Target: electron affinity of 2.56 eV (tolerance 0.09 eV). Candidates: 9 films that contain silicon. Method: HSE06@PBE, GPAW, one candidate per run. Before the property calculations, each structure was relaxed with r2SCAN. Values of the band gap, known from earlier calculations, are:

| candidate | crystal structure | film | band gap (eV) |
|---|---|---|---|
| SiC(10-10) | P6_3mc | 8.0 Å, H-capped | 3.775 |
| Si3Ge(11-20) | R3m | 3.9 Å, H-capped | 2.852 |
| ZnSiN2(100) | Pna2_1 | 13.1 Å | 3.509 |
| SiGe2(001) | C2/c | 16.2 Å, H-capped | 1.371 |
| Si3Sn(010) | Fmm2 | 19.3 Å, H-capped | 0.915 |
| Li2SiO3(110) | Cmc2_1 | 9.2 Å | 6.156 |
| Si2GeC5(010) | Cm | 6.0 Å | 1.149 |
| SiGeO4(010) | Pc | 7.1 Å | 4.979 |
| Si3Ge2Sn(11-20) | P3m1 | 4.0 Å, H-capped | 2.721 |

Trend used for selection, valid for films that contain silicon: a larger band gap usually goes with a smaller electron affinity, according to earlier results.

1. The search starts with SiC(10-10), which gives 1.84 eV.
2. The value is too low. Si3Ge2Sn(11-20), whose band gap is smaller at 2.721 eV, is calculated next and gives 2.66 eV.
3. Linear estimate from the last two results: band gap ≈ 2.850 eV. Nearest remaining candidate: Si3Ge(11-20) (2.852 eV), result 2.59 eV.

Search complete: this crystal meets 2.56 eV.